**Setting biaxial strain in the (001) plane so that Ti2AlGa (P4/mmm) has the wanted Fermi velocity**

r2SCAN calculations in GPAW are used to find the biaxial strain in the (001) plane at which Ti2AlGa (P4/mmm) has a Fermi velocity of 4.026 ×10⁵ m/s, to within 0.004 ×10⁵ m/s. Calculations can be done at 0, +0.75, +1.5 and +2.25 % only.

Starting at 0 %, the result is 4.038 ×10⁵ m/s.

First run at an extreme setting: the value is too high. All remaining settings lie on one side of it. Next is +1.5 %, with a result of 3.989 ×10⁵ m/s.

Runs at 0 % and +1.5 % enclose the target. The run at +0.75 % in between gives 4.027 ×10⁵ m/s.

That lies close enough to the target of 4.026 ×10⁵ m/s, and the search stops here after three runs.

The runs described so far, in the order they were made:

\begin{tabular}{lr}
\hline
strain (\%) & mean Fermi velocity (×10⁵ m/s) \\
\hline
0 & 4.038 \\
1.5 & 3.989 \\
0.75 & 4.027 \\
\hline
\end{tabular}